# Search over strain along [001] under uniaxial stress for a wanted volume per atom of B2PN (P-4m2)

What strain along [001] under uniaxial stress brings the volume per atom of B2PN (P-4m2) to 8.684 Å³, within 0.005 Å³? This was settled by calculations with r2SCAN, using VASP. No runs can be made at settings other than -1, -0.5, 0, +0.5 and +1 %.

A first run was made at 0 % and gave 8.707 Å³.

So far the value is too high. The next setting, -0.5 %, was picked on the side indicated by the fact that stretching a crystal usually gives it more volume, and it gave 8.681 Å³.

The target is met at -0.5 %, where 8.681 Å³ was obtained. Two runs were needed in all.

From interpolation between the runs, about -0.442 % would be needed for exactly 8.684 Å³.